Calculations with MEAM (LAMMPS 22 Jul 2025) were used to establish which biaxial strain in the (001) plane brings the in-plane stress of Fe2Ni (I4/mmm) to −1.60 GPa, with a tolerance of 0.30 GPa. At -2, -1, +1 and +2 %, and at no other setting, runs could be performed.

Starting at +2 %, the calculation yields 2.91 GPa. The value obtained so far is too high. Since more stretching needs more tensile stress, the next run uses +1 %, which gives 1.59 GPa. A linear estimate from the last two points puts the target near −1.4 %, so the next run is at −1 %, the closest available setting. It yields −1.78 GPa. The result meets the target of −1.60 GPa within the tolerance, which ends the search.